At which biaxial strain in the (11-20) plane does the maximum zone-centre phonon frequency without LO shift of Si3N4 (P6_3/m) come to 1027.5 cm⁻¹, within 2.0 cm⁻¹? This question is answered here with PBEsol calculations in VASP 6.6.1. Only the settings 0, +0.75, +1.5 and +2.25 % were available for the runs.

The search begins at 0 %, where the result is 1040.5 cm⁻¹. Run one used an end setting and came out too high. That leaves settings on one side only. Next is +1.5 %, which gives 1016.5 cm⁻¹. Drawing a straight line through the last two results, the target would be reached at about +0.81 %. The closest setting available is +0.75 %, and it gives 1028.4 cm⁻¹. As this falls within the allowed deviation from 1027.5 cm⁻¹, the search stopped here, having taken three runs in total.